This problem asks for the biaxial strain in the (001) plane that brings the band gap of NaLiO (P4/nmm) to 5.86 eV, within 0.01 eV. Each run is a PBE0@PBE calculation in GPAW 26.7.0. The crystal structures had been relaxed with PBEsol before these calculations. Calculations can be carried out only at the following settings: -2.4, -1.6, -0.8 and 0 %.

The search begins at −2.4 %, where the result is 5.91 eV.

The first run, at the extreme setting, gave a value that was too high, which leaves only one direction open. The run at −1.6 % comes next and yields 5.86 eV.

This lies within the tolerance of the target value, and no further runs are needed.